Search over the strain along [001] under uniaxial stress for a target mean nearest-neighbour distance of Fe3Ni3Pt2 (P4mm)

For Fe3Ni3Pt2 (P4mm), the strain along [001] under uniaxial stress giving a mean nearest-neighbour distance of 2.5308 Å (within 0.0005 Å) is determined by a series of EAM runs in LAMMPS 22 Jul 2025. No settings other than -0.5, 0, +0.5 and +1 % were considered in the runs.

The search is started at 0 %, which gives 2.5267 Å.

The result is too low, and stretching a crystal usually moves its atoms apart. The next setting is therefore +0.5 %, for which 2.5306 Å is obtained. This is within the tolerance, and the search is ended.